Screening of crystals of two elements for minimum direct gap

Which of 11 crystals of two elements has a minimum direct gap of 3.444 eV, within 0.100 eV? The minimum direct gap is calculated for one candidate at a time with LDA in Quantum ESPRESSO 7.5. Structures had previously been relaxed with r2SCAN+D3(BJ). Each candidate's mean atomic mass, known in advance, is given below.

```
candidate	mean atomic mass (u)
SiH (P-3m1)	15
CuI (P3m1)	95
ZnSe (wurtzite)	72
ZrBr4 (P2/c)	82
ZrCl4 (P2/c)	47
MgI2 (CdI2 type)	93
InSe (C2/m)	97
InTe (P6_3/mmc)	121
CI4 (C2/c)	104
YCl3 (C2/m)	49
H2O (P4_2nm)	6
```

The choice is guided by earlier results for crystals of two elements, in which the minimum direct gap is mostly smaller where the mean atomic mass is higher.

For CI4, the first candidate, the minimum direct gap comes out as 1.095 eV.

Since the value is too low, ZrCl4 follows, with its lower mean atomic mass of 47 u. The result is 3.465 eV.

This crystal is therefore the one sought, and the search ends.